**Searching crystals with the cubic perovskite structure that contain bromine for a given density**

The question here is which of 8 crystals with the cubic perovskite structure that contain bromine reaches a density of 2.7 g/cm³, within 0.1 g/cm³. Candidates are calculated one after the other with r2SCAN, using the unnamed code. The table below lists the mean atomic mass of each candidate, which was known before the search began.

<table>
<tr><th>candidate</th><th>mean atomic mass (u)</th></tr>
<tr><td>CsGeBr3</td><td>89.1</td></tr>
<tr><td>NaCdBr3</td><td>75.0</td></tr>
<tr><td>CsSnBr3</td><td>98.3</td></tr>
<tr><td>RbSrBr3</td><td>82.6</td></tr>
<tr><td>NaMgBr3</td><td>57.4</td></tr>
<tr><td>CsPbBr3</td><td>116.0</td></tr>
<tr><td>BaNaBr3</td><td>80.0</td></tr>
<tr><td>NaSrBr3</td><td>70.1</td></tr>
</table>

Within crystals with the cubic perovskite structure that contain bromine, previous results show a link between the two properties: a higher mean atomic mass mostly means a higher density. The next candidate is chosen with this in mind.

For the first candidate, RbSrBr3, the calculation gives 3.3 g/cm³.

That is above the target. The next candidate therefore has a lower mean atomic mass: NaSrBr3, at 70.1 u, which gives 2.8 g/cm³.

It matches the target of 2.7 g/cm³, so the search ends here.